### Choosing the biaxial strain in the (0001) plane for a set mean nearest-neighbour distance in Sn2Se3S (P-3m1)

The task is to find the biaxial strain in the (0001) plane at which Sn2Se3S (P-3m1) has a mean nearest-neighbour distance of 2.692 Å, within 0.001 Å. The calculations use PBE+D3(BJ) in VASP 6.6.1. The available settings are limited to -1, -0.5, 0, +0.5 and +1 %.

A first calculation at 0 % yields 2.687 Å. So far the value is too low. It is known that stretching a crystal usually moves its atoms apart. This points to +1 % as the next setting. The result is 2.697 Å. By a straight line through the last two results, the target lies at about +0.50 %. The nearest setting available is +0.5 %. There the result is 2.692 Å. The result is close enough to the target. No further runs are needed.

The following table gives all runs in sequence.

| strain (%) | mean nearest-neighbour distance (Å) |
|---|---|
| 0 | 2.687 |
| 1 | 2.697 |
| 0.5 | 2.692 |